**Searching crystals of three elements for a target mean nearest-neighbour distance**

Search over 11 crystals of three elements for a mean nearest-neighbour distance of 1.83 Å within 0.01 Å. Method: rigid-ion Morse in LAMMPS, one candidate per run.

The mean atomic mass, already known, is listed for each candidate:

```
candidate         mean atomic mass (u)
SrSnO3 (I4/mcm)                   50.9
ZrZnO3 (C2/m)                     40.9
TiSiO4 (P2_1/c)                   23.3
BaZr2O5 (C2/m)                    50.0
Ca2SiO4 (P2_1/c)                  24.6
ZrGe3O8 (P2/c)                    36.4
MgZn4O5 (R3m)                     36.6
TiSnO4 (Pnc2)                     38.4
ZrMnO3 (R3c)                      38.8
Mg3SiO5 (R3m)                     20.1
SiGeO4 (I4_1md)                   27.5
```

Earlier results for crystals of three elements show that those with a higher mean atomic mass mostly have a larger mean nearest-neighbour distance. This guides the choice.

The first candidate is ZrMnO3, with a mean nearest-neighbour distance of 2.10 Å.

To come down, the search turns to a lower mean atomic mass: Mg3SiO5 (mean atomic mass 20.1 u) yields 1.80 Å.

By a straight line through the last two results, the target lies at a mean atomic mass of about 22.0 u, so TiSiO4 (23.3 u) is next: 1.84 Å.

The result meets 1.83 Å within the tolerance, and this crystal is the one looked for.